## Finding the share of C replaced by Ge at which B4C (Cm) reaches a target volume per atom

For B4C (Cm), we look for the share of C replaced by Ge that brings the volume per atom to 9.830 Å³, allowing a deviation of 0.100 Å³, and we do so by running PBEsol calculations in VASP. Here the choice is limited: a run can be performed at 0, 33.3, 66.7 and 100 %, and at no other setting.

The search opens with a run at 33.3 %, which gives 8.014 Å³. We are below the target and need a second point to see which way to go. At 66.7 % the calculation gives 9.394 Å³. That step moved the right way yet fell short, so the next run is at 100 %, further along, and it yields 9.877 Å³. This meets the target of 9.830 Å³ within the tolerance, which brings the search to an end.